Choice of biaxial strain in the (0001) plane to reach a specified density for GaInSe2 (P-3m1)

Using GPAW 26.7.0 with LDA, a series of runs is made to locate the biaxial strain in the (0001) plane at which the density of GaInSe2 (P-3m1) matches 5.653 g/cm³ to within 0.020 g/cm³. Only the settings -2.4, -1.2, 0, +1.2 and +2.4 % are available for these runs.

The first run, at 0 %, gives 5.558 g/cm³.

It is known that stretching a crystal usually lowers its density. With the present value too low, the search therefore moves to -1.2 %, which returns 5.650 g/cm³.

This falls within tolerance, so the search is complete after two runs.